## Crystals that contain niobium: looking for a suitable Sommerfeld coefficient

The question was which of 12 crystals that contain niobium has a Sommerfeld coefficient of 1.481 mJ/(K²·mol of atoms), to within 0.100 mJ/(K²·mol of atoms). I calculated the Sommerfeld coefficient for one candidate at a time with PBEsol+DMFT in w2dynamics. I should mention that the crystal structures were relaxed beforehand with r2SCAN+D3(BJ), not with the method used here. The calculations assume a paramagnet at 600 K.

From earlier calculations, the quasiparticle mass enhancement of each candidate is as follows:

```
candidate	structure	mass enhancement
NbSnS4	P2/m	1.1
NbO2	R3m	1.3
HfNb2Te6	P-31m	1.2
NbTe2	Pa-3	2.4
TiNbSe	P4/nmm	1.1
NbSO	Pm	1.1
NbO2	Cm	1.2
Nb2S3O	Pm	1.1
NbPt2Te3Se3	P3m1	1.2
NbSe2	P6_3/mmc	1.2
TaNbS4	P-3m1	1.1
TaNbS4	Pm	1.1
```

For crystals that contain niobium, previous results suggest that where the quasiparticle mass enhancement is larger, the Sommerfeld coefficient is mostly larger too. I let that guide the search.

1. First up was NbO2 (Cm), at 2.201 mJ/(K²·mol of atoms).
2. That is too high, so the next candidate had a smaller quasiparticle mass enhancement: NbSnS4, at 1.1. It gave 1.502 mJ/(K²·mol of atoms).

This crystal fits the target, so no further candidates needed checking.